Which of 10 crystals of space group I-4m2 that contain phosphorus has a Debye temperature of 320 K, within 10 K? We calculated the Debye temperature one candidate at a time with r2SCAN in VASP. For each candidate the mean atomic mass was known beforehand, as the table shows.

| candidate | mean atomic mass (u) |
|---|---|
| Al3P2N | 26.2 |
| Ga2BAsP2 | 47.9 |
| K5SrCaP3 | 41.6 |
| GaIn2AsP2 | 72.7 |
| Ga2InP3 | 57.9 |
| AlGa2P3 | 43.2 |
| GaIn2Bi2P | 124.7 |
| Al2BAsP2 | 33.6 |
| AlIn2P3 | 58.3 |
| In2BAsP2 | 62.9 |

Since crystals of space group I-4m2 that contain phosphorus with a higher mean atomic mass have mostly shown a lower Debye temperature in earlier results, the candidates are chosen with this in mind.

Starting with AlGa2P3, we obtain 476 K. The value is above the target, and the next candidate therefore has a higher mean atomic mass. For GaIn2AsP2, with 72.7 u, the result is 314 K. This lies within the tolerance around the target of 320 K, so this crystal is the one sought, found after two runs.